This search concerns Li2GeO3 (Cmc2_1). We want the biaxial strain in the (001) plane at which its minimum direct gap is 5.646 eV, within 0.004 eV. All runs use HSE06@PBE in GPAW. We did not relax the structures with the same method. The relaxation was done before, with PBEsol. Only the settings -2.4, -1.6, -0.8 and 0 % can be used for the runs.

At 0 %, the first run gives 5.593 eV.

The result of the first run, at an end setting, is too low. This leaves settings on one side only. So −1.6 % is the next choice. It gives 5.648 eV. The result is within the tolerance. The search is done.